Question: at what share of Si replaced by Ge is the effective electron mass of Si5SnN8 (Pm) equal to 0.310 mₑ, within 0.007 mₑ? Method: PBEsol calculations with VASP. The choice is limited to 40, 60, 80 and 100 %, the only settings at which runs can be made.

A first run at 100 % gives 0.220 mₑ. The first result, taken at an end of the range, was too low. That leaves settings on one side only, so we go on with 80 %, which yields 0.266 mₑ. A linear estimate from the last two runs points to about 61 %, so we run at 60 %, the closest setting, and get 0.310 mₑ. This is within the tolerance, so the search stops here.

For reference, the table gives every run in the order in which it was done.

```
share replaced (%)  electron mass (mₑ)
100                              0.220
80                               0.266
60                               0.310
```